For InP (zinc blende), the band gap is to be brought to 0.584 eV, within 0.003 eV, by choosing the biaxial strain in the (001) plane. Calculations with PBEsol in VASP at different settings settle the question. Calculations are available only at -1.5, -0.75, 0, +0.75 and +1.5 %, so the answer has to be chosen from among these settings.

The first run, at 0 %, gives 0.566 eV. Since the result is too low and a single point gives no direction, a second run at −0.75 % is needed. It yields 0.575 eV.

A linear estimate based on the last two runs gives about −1.50 %. The nearest possible setting, −1.5 %, yields 0.583 eV. The result agrees with 0.584 eV to within the tolerance, and no further runs are needed.